## SiSn (P-6m2): biaxial strain in the (0001) plane required for a target density

For SiSn (P-6m2), the aim is a density of 4.563 g/cm³, within 0.010 g/cm³, by adjusting the biaxial strain in the (0001) plane. Each run is calculated with TPSS in VASP. No settings other than -2.4, -1.6, -0.8 and 0 % were accessible to the calculations.

A first calculation at 0 % gives 4.411 g/cm³. It is known that stretching a crystal usually lowers its density. As the current value is too low, the next run uses −1.6 % and gives 4.530 g/cm³. A straight line through the last two runs reaches the target at about −2.04 %. The nearest available setting, −2.4 %, gives 4.590 g/cm³. Neither −2.4 % nor −1.6 %, adjacent among the available settings, gives a result within the tolerance, although the target of 4.563 g/cm³ lies between them. The better of the two is −2.4 %, with 4.590 g/cm³. A straight line through both results meets the target at roughly −2.04 %.